The goal is an ionisation energy of 5.32 eV, to within 0.03 eV, among 9 films that contain arsenic. Candidates are calculated one after another with LDA in VASP 6.6.1. Geometries come from an earlier relaxation with PBEsol.

The band gap of each candidate is known from earlier calculations:

```
candidate         crystal structure                     film  band gap (eV)
NaAsF6(001)                   Fm-3m                   12.1 Å          4.920
Al5As4P(100)                   Imm2                    4.0 Å          1.927
Al3As2P(100)                  I-4m2                    4.0 Å          1.867
LiAsSe2(110)                   C2/m                   16.2 Å          0.250
AlIn2AsP2(11-20)               P3m1                    4.1 Å          1.748
Ga2SbAs(11-20)                  R3m                    4.2 Å          1.121
In3SbAs2(110)                     –  13 Å, Sb at the surface          0.237
CdGeAs2(110)                  I-42d                    4.2 Å          0.917
Al2AsP(11-20)                   R3m                    7.9 Å          1.158
```

The band gap serves as a guide here, since earlier results for films that contain arsenic show that a larger band gap mostly comes with a higher ionisation energy.

We start with Al3As2P(100) and obtain 5.87 eV. Too high, so next comes a crystal with a smaller band gap: Ga2SbAs(11-20), at 1.121 eV. It gives 5.20 eV. A straight line through the last two results puts the target at a band gap of about 1.255 eV. Nearest among the rest is Al2AsP(11-20) (1.158 eV), which gives 5.73 eV. Outcome after three runs: no hit. The expected range for the band gap is 1.121 eV to 1.158 eV, and no candidate left untried lies in it. The value for Ga2SbAs(11-20) came closest, at 5.20 eV.